The task is to find the share of Bi replaced by Sb that gives LaBi (rock salt) a density of 7.414 g/cm³, to within 0.080 g/cm³. The runs use PET-OMat-S in UPET. Calculations are available only at the following settings: 0, 25, 50, 75 and 100 %.

A first calculation at 75 % yields 6.591 g/cm³. The result falls short of the target. A second run at 100 %, needed to find the direction, yields 6.164 g/cm³.

The linear estimate from the last two runs is about 27 %. We take 25 %, the nearest setting available, and obtain 7.416 g/cm³. That falls within the tolerance, which ends the search. It took three runs in total.